Here we ask which of 11 crystals that contain silicon comes within 0.2 eV of a minimum direct gap of 5.7 eV. Calculations with r2SCAN+rVV10 in VASP are run for one candidate after another. The structures used here come from an earlier relaxation with PBE. The table below lists the mean atomic mass of each candidate, which is already known.

```
candidate  structure  mean atomic mass (u)
SiGe5N8        F-43m                  35.9
SiGe3         P6_3mc                  61.5
ZnSiO3           R-3                  28.3
Sc2Si2O7        C2/m                  23.5
SiGe4           C2/m                  63.7
Cd2SiSnN4         Pc                  53.5
TiSiO4          Fmmm                  23.3
SiGe           I-4m2                  50.4
SiGeSn2O8       Pmmm                  38.8
Hf5SiN8         R-3m                  73.8
SiO2           Fd-3m                  20.0
```

We can use what earlier results tell us about crystals that contain silicon. In these, the ones with a higher mean atomic mass mostly have a smaller minimum direct gap, and this steers the search.

The search opens with SiGe4, whose calculated minimum direct gap is 0.7 eV.

The value lies below the target, so we turn to SiO2, whose mean atomic mass of 20.0 u is lower. It comes out at 5.8 eV.

This is the crystal we were looking for.